The electron affinity of MoS2 (single layer) was to be brought to 4.32 eV, within 0.01 eV, by choice of the strain along the line at right angles to a shortest lattice vector under uniaxial stress. The runs used LDA in SIESTA 5.4.2. Runs were possible only at the following settings: -1.6, -0.8, 0, +0.8 and +1.6 %.

The first run, at 0 %, gave 4.22 eV. The value was too low. With only one run, the direction was unknown, so a second run followed at +1.6 %, giving 4.33 eV. This was close enough to 4.32 eV, and the search was closed after two runs.